Among 8 crystals with the antifluorite structure, the search is for a crystal with a Fermi velocity of 3.022 ×10⁵ m/s, within 0.300 ×10⁵ m/s, and the candidates are taken one by one and calculated with LDA using FLEUR MaX-R8.1. The calculations start from crystal structures that had already been relaxed with PBE.

Already known for each candidate is the mean atomic mass, which the following table lists.

```
candidate	mean atomic mass (u)
Co2Si	48.7
Hg2Pt	198.8
Ir2P	138.5
Fe2Ni	56.8
Ga2Pt	111.5
Ag2Ru	105.6
In2Pt	141.6
Al2Pt	83.0
```

Previous results for crystals with the antifluorite structure suggest a common trend: where the mean atomic mass is higher, the Fermi velocity is mostly higher as well, and the search draws on this.

The search begins with Ga2Pt, whose Fermi velocity comes out as 9.347 ×10⁵ m/s. With the value too high, the next choice is Co2Si, which has a lower mean atomic mass of 48.7 u and gives 2.943 ×10⁵ m/s. The search therefore ends with this crystal, which matches the target of 3.022 ×10⁵ m/s after two runs.